Among 13 crystals of four elements, we looked for one with a formation energy of -0.4081 eV/atom, allowing 0.1000 eV/atom, and evaluated the candidates one by one with SevenNet-l3i5 in SevenNet 0.13.0. Earlier calculations provide the volume per atom for the candidates, as summarised in the table.

```
candidate	volume per atom (Å³)
Mg3AlGaO6 (R3m)	11.150
AlCuPbAs2 (Pmmm)	26.155
TiZn2GeO6 (R3)	10.261
ZrHf2SiO8 (Amm2)	11.204
SiGeP2O (Cc)	18.255
Na2TaNbO6 (P4/m)	12.379
Ga4In2As3P3 (Cm)	24.021
Ce2LuScO6 (P3m1)	13.999
Sc2AlIn2N5 (Imm2)	11.672
CsLaNb2O7 (P4/mmm)	16.386
ZrNbPb2O6 (Pmm2)	14.607
VCo2NiSi2 (P2_1/m)	11.536
ZnCdHg2S4 (Amm2)	25.033
```

Among crystals of four elements, a larger volume per atom has mostly gone with a higher formation energy in earlier results, and this guides which candidate to try. Starting with ZrHf2SiO8, we obtain -3.0564 eV/atom. Since the result is too low, we chose ZnCdHg2S4, whose volume per atom is larger at 25.033 Å³, and obtained -0.4138 eV/atom. With this the target of -0.4081 eV/atom is met within the tolerance, and this crystal is the answer.